At which biaxial strain in the (010) plane does PtRuRe2Si2 (Pmn2_1) reach a mean nearest-neighbour distance of 2.3811 Å, within 0.0010 Å? We answer this with MACE-MPA-0 calculations in MACE 0.3.16. Only the settings -0.8, 0, +0.8 and +1.6 % are available for runs.

At 0 %, the first result is 2.3730 Å. So far the result is too low. Given that stretching a crystal usually moves its atoms apart, +0.8 % is the natural next step, and it gives 2.3805 Å. That is close enough to the target of 2.3811 Å, and the search stops here.